## Adjusting thickness of a film with (0001) faces to reach a target electron affinity in LiNbO3 (R-3)

For LiNbO3 (R-3), the thickness of a film with (0001) faces is varied until the electron affinity comes to 2.722 eV within 0.005 eV, with each run calculated by PBEsol in Quantum ESPRESSO 7.5. At present, the calculations can be carried out at 4.7, 9.4, 14.2 and 18.9 Å only.

Starting at 18.9 Å, the calculation gives 2.738 eV. Starting from an end setting gave a result that is too high. The search therefore proceeds in the one direction left open, to 9.4 Å, where the result is 2.696 eV. The results at 9.4 Å and 18.9 Å lie on either side of the target. A run at 14.2 Å, between them, gives 2.725 eV. That is close enough to 2.722 eV, and the search stops after three runs.